For GeSe (single layer), we look for the biaxial strain in its plane that gives a film height of 2.691 Å (within 0.007 Å). Calculations with PBEsol in VASP will tell us. The available settings are -3, -1.5, 0, +1.5 and +3 %. No values in between can be computed here.

Run one, at +1.5 %, gives 2.607 Å. We are too low, and one point says nothing about the slope. Next we run at -1.5 %, and get 2.677 Å. The last step went the right way, but not far enough. So we go further, to -3 %. It gives 2.712 Å. Neither -3 % nor -1.5 % works. They are neighbouring settings, and the target of 2.691 Å lies between their results, but outside the tolerance of each. The best we can offer is -1.5 %, with 2.677 Å. A straight line between the two points crosses the target at about -2.1 %.